The volume per atom of Ta2NbN3 (P-62m) is to reach 11.308 Å³, within 0.070 Å³, by choice of the share of Ta replaced by V. Runs use PET-OMat-S in UPET 0.3.1. Calculations can be run at 0, 25, 50, 75 and 100 % only.

The first run, at 0 %, gives 11.641 Å³. The result of the first run, made at an end of the range, is too high. Only settings on one side are left, and 50 % comes next, giving 10.976 Å³. The last two runs, joined by a straight line, put the target at about 25 %. The run at 25 %, nearest available, gives 11.341 Å³. The result is within the tolerance, and the search stops.